Calculations with GLLB-SC in GPAW are used to identify which of 8 crystals of space group P-6m2 has a minimum direct gap of 0.9 eV, within 0.2 eV. The candidates are treated one at a time. The calculations were performed on structures relaxed beforehand with r2SCAN.

For all candidates, the mean atomic mass is available beforehand. The values are as follows.

```
candidate  mean atomic mass (u)
MgCdSe2                    73.7
SiSn                       73.4
CsPbHCO3                   57.3
SiC                        20.0
KSrCO3F                    29.4
Ba2TlPCl2                  96.8
Mg2PCl                     28.8
Ca5ZnO6                    30.1
```

The choice is guided by earlier results for crystals of space group P-6m2, in which those with a higher mean atomic mass mostly have a smaller minimum direct gap.

The first crystal calculated is SiC, with the result 3.5 eV.

The result lies above the target. Moving to a higher mean atomic mass, the next candidate is CsPbHCO3, at 57.3 u, and it gives 3.0 eV.

With the value too high, SiSn is chosen next for its higher mean atomic mass of 73.4 u. Its result is 0.5 eV.

After three runs, no crystal satisfying the criterion has been found. The results obtained and the rule that directed the search indicate a mean atomic mass in the range from 57.3 u to 73.4 u for the wanted crystal. No candidate that has not yet been tried lies in this range. The nearest value recorded is 0.5 eV, for SiSn.